We searched among 13 crystals that contain oxygen for one with a volume per atom of 24.60 Å³, within 0.60 Å³, calculating the volume per atom with PBE in the unnamed plane-wave code for one candidate at a time.

The mean atomic mass of each candidate is already known and is listed in the following table.

| candidate | mean atomic mass (u) |
|---|---|
| SnPbO2 (P2_1/m) | 89.5 |
| BaBi2O3 (P6/mmm) | 100.5 |
| Ni2O (Pnnm) | 44.5 |
| MgAl2O4 (spinel) | 20.3 |
| CaAlO (Immm) | 27.7 |
| KCdCO3F (P-6c2) | 32.9 |
| Ti3Pb2O2 (P-3m1) | 84.3 |
| In6O (P-31c) | 100.7 |
| Li2TiO2 (P4/mmm) | 18.7 |
| SiO2 (I-42m) | 20.0 |
| CuO (zinc blende) | 39.8 |
| ScSi2O3 (P-62m) | 24.9 |
| Bi4O (Im-3m) | 170.4 |

Earlier results for crystals that contain oxygen show that those with a higher mean atomic mass mostly also have a larger volume per atom, and this trend guided the choice among the candidates. The first candidate, MgAl2O4, gives a volume per atom of 9.73 Å³. This is below the target, so we turned to a crystal with a higher mean atomic mass, namely Bi4O (170.4 u), which gives 27.78 Å³. This is above the target, so we turned to a crystal with a lower mean atomic mass, namely In6O (100.7 u), which gives 24.62 Å³. With agreement within the tolerance, this crystal is the one sought, found after three runs.